## Finding the pressure that gives Al4Sb2PN (R3m) a chosen lattice parameter c

The target is a lattice parameter c of 39.6926 Å for Al4Sb2PN (R3m), within 0.0090 Å. The setting to vary is the pressure. Each run uses PET-OMat-S in UPET. Only the following settings can be computed: 0, 0.5, 1 and 2 GPa.

At 0 GPa, the first run yields 39.8764 Å. The value so far is too high. We know that pressure usually shortens the lattice parameters. The next setting is therefore 1 GPa. It gives 39.7726 Å.

A linear estimate puts the target at about 1.77 GPa. The closest setting we can use is 2 GPa. This yields 39.6904 Å. The target of 39.6926 Å is met within the tolerance. The search stops here.

Each run described above appears once in the next table. The rows follow the order of the calculations.

\begin{tabular}{lr}
\hline
pressure (GPa) & c (Å) \\
\hline
0 & 39.8764 \\
1 & 39.7726 \\
2 & 39.6904 \\
\hline
\end{tabular}